For Ca2SiO4 (I4/mmm), the question is which pressure yields a volume per atom of 10.03 Å³ within 0.04 Å³. Calculations with LDA, carried out in SIESTA 5.4.2, provide the answer. No settings other than 0, 4, 8 and 16 GPa were considered in the runs.

Starting at 0 GPa, the result is 10.26 Å³.

The current value is too high, and the physics offers a clear guide here: pressure lowers the volume per atom. Following this, the search turns to 4 GPa, where the value is 10.04 Å³.

With the result now inside the tolerance, the search ends. It required two runs in all.